We search among 12 crystals of three elements for one whose minimum direct gap equals 0.88 eV to within 0.10 eV. Each candidate is calculated in turn, using PBE+D3 in Quantum ESPRESSO 7.5. It should be kept in mind that the geometries come from a prior relaxation with PBE. For each candidate, the mean atomic mass is known in advance, as shown in the following table.

| candidate | mean atomic mass (u) |
|---|---|
| RbBH4 (F-43m) | 16.7 |
| InCuO2 (R-3m) | 52.6 |
| Al2SbAs (R3m) | 62.7 |
| GaAl3N4 (P3m1) | 25.8 |
| Si2PbN4 (Cc) | 45.6 |
| KSbO2 (R-3m) | 48.2 |
| InAlSb2 (R3m) | 96.3 |
| Ga3InP4 (R3m) | 56.0 |
| MgZn2N2 (P-3m1) | 36.6 |
| Na2SeO (P-6m2) | 35.2 |
| MgZnO2 (P-4m2) | 30.4 |
| Mg3ZnO4 (Pm-3m) | 25.3 |

In earlier results for crystals of three elements, a higher mean atomic mass has mostly been accompanied by a smaller minimum direct gap. We use this trend to decide which of the candidates to examine.

For the first candidate, KSbO2, the minimum direct gap is found to be 1.48 eV. Since the value lies above the target, we turn to a crystal with a higher mean atomic mass, namely Ga3InP4 with 56.0 u, and obtain 0.87 eV. This crystal is therefore the one the search was looking for.